Finding the biaxial strain in the (0001) plane that gives Li2ZnAg4Pb (R-3m) a target mean nearest-neighbour distance

At which biaxial strain in the (0001) plane does the mean nearest-neighbour distance of Li2ZnAg4Pb (R-3m) come to 2.7164 Å, within 0.0010 Å? Calculations with PBE in VASP 6.6.1 answer this. The data set covers -3.6, -2.4, -1.2 and 0 % and no intermediate settings.

First, at -3.6 %: 2.7095 Å. It is known that stretching a crystal usually moves its atoms apart. With the current value too low, the next setting is -1.2 %, and it gives 2.7291 Å.

A linear estimate from the previous two runs gives about -2.8 %. Next comes -2.4 %, the nearest available setting, with 2.7167 Å. This is within the tolerance, so the search ends here.